At which share of Sn replaced by Si does the formation energy of Ti4PdPt3Sn4 (P-43m) come to -0.7986 eV/atom, within 0.0050 eV/atom? This is determined with PBEsol in GPAW. Runs exist for 0, 25, 50, 75 and 100 % and for no other setting.

A first run at 50 % gives -0.8270 eV/atom. The value is too low. Since a single run gives no direction, a second run follows at 25 %, giving -0.8111 eV/atom. A straight line through the last two runs reaches the target at about 5 %. The nearest available setting, 0 %, gives -0.7993 eV/atom. The result matches the target of -0.7986 eV/atom within tolerance, and no further runs are needed.